**Locating a desired value of shear modulus among crystals with the Heusler structure**

Among 12 crystals with the Heusler structure, a crystal with a shear modulus of 50.30 GPa, within 2.00 GPa, was sought by calculating the shear modulus of one candidate after another with SevenNet-0 in SevenNet 0.13.0. For each candidate, the mean nearest-neighbour distance had already been calculated. These values are as follows.

```
candidate,mean nearest-neighbour distance (Å)
Al2CoRh,2.547
CdFeCo2,2.579
LiIr2Si,2.520
LiSc2Co,2.800
Mg2CdCu,2.875
Mn2FeIr,2.563
InFeCo2,2.584
TiTaW2,2.776
TiBeCo2,2.422
TiCo2Sn,2.637
TaWMo2,2.776
MgFeCo2,2.528
```

The choice was guided by earlier results for crystals with the Heusler structure, in which a larger mean nearest-neighbour distance usually accompanied a lower shear modulus. The first candidate is InFeCo2, whose shear modulus comes out as 43.15 GPa. The result lies below the target, and the search moves to a smaller mean nearest-neighbour distance. For MgFeCo2 (2.528 Å) the calculation yields 49.61 GPa. This crystal is therefore the one that was sought, and the search ended there.